We look for a crystal among 15 crystals that contain selenium with a density of 5.667 g/cm³, to within 0.090 g/cm³. Each candidate is calculated separately, using PET-OMAD-S in UPET 0.3.1. The following table gives the known mean atomic mass of each candidate.

```
candidate      structure  mean atomic mass (u)
Li2NbBiSe6           R-3                    79
LaSe           rock salt                   109
Na2Cd3Se2S2         Cmm2                    67
CdCu2GeSe4           I-4                    79
ZnCd3TeSe3           R3m                    96
AlGaCu2Se4           I-4                    67
Te2Se7                P1                    90
MgHgTeSe            Pmm2                   108
GaInSe2           Pmn2_1                    86
Be4SeS3            P-43m                    26
CdSn3Se2S2          R-3m                    86
KYSe2               R-3m                    71
Mg2Zn3CdSe5S        P3m1                    65
La3YSe4            Pm-3m                   103
Mg2Cd2HgTeSe4         C2                    92
```

Earlier results for crystals that contain selenium show that those with a higher mean atomic mass mostly have a higher density. This guides which candidate to try next.

We start with LaSe, which gives 6.633 g/cm³. The result is above the target. We move to a crystal with a lower mean atomic mass, Te2Se7 at 90 u, and obtain 5.837 g/cm³. Too high, so we choose a lower mean atomic mass. The next candidate is GaInSe2 (86 u), which gives 5.932 g/cm³. Against the rule of thumb, GaInSe2 takes us further from the target. Clearly other factors matter besides the mean atomic mass, so the search continues. Since the value is too high, we pick CdCu2GeSe4, whose mean atomic mass is lower at 79 u. The calculation gives 5.748 g/cm³. Its result is within the tolerance, so the search stops here with this crystal as the answer.